To find the pressure that brings the mean nearest-neighbour distance of Zn4SeS3 (P3m1) to 2.329 Å within 0.002 Å, a series of Stillinger-Weber calculations was run in LAMMPS. Calculations are, however, available only at 0, 1.5, 3 and 4.5 GPa, so the answer must be drawn from these settings alone.

Starting at 0 GPa, one obtains 2.356 Å. Because pressure usually brings the atoms closer together, a value that is too high indicates which side of the range to explore. The next run, at 1.5 GPa, yields 2.344 Å. Taking the last two results to lie on a straight line gives an estimate of about 3.4 GPa, and the run is made at the nearest available setting, 3 GPa. It gives 2.333 Å. The last step went in the right direction but not far enough, so the next run is at 4.5 GPa, further on. It gives 2.324 Å. Between the neighbouring settings 3 GPa and 4.5 GPa the result passes through the target of 2.329 Å, but neither setting brings it within the tolerance. The nearest result is that of 3 GPa, namely 2.333 Å. Interpolating linearly, the target would be reached at approximately 3.7 GPa.